At which biaxial strain in its plane does the ionisation energy of Bi2Se3 (single layer) reach 5.671 eV, within 0.004 eV? This is answered with PBEsol calculations in VASP 6.6.1. The calculations are limited to 0, +0.8, +1.6 and +3.2 %, and no other settings are possible.

The first run, at 0 %, gives 5.624 eV.

First run: extreme setting, value too low. Only the settings on one side remain, so +0.8 % comes next. Result: 5.659 eV.

The value came closer but is still short of the target, so we continue to +1.6 % and get 5.681 eV.

The search ends without a match. The target 5.671 eV lies between the results for +0.8 % and +1.6 %, which are neighbouring settings, but neither result is within the tolerance. The closer one is +1.6 %, with 5.681 eV. A straight line between the two results reaches the target at about +1.24 %.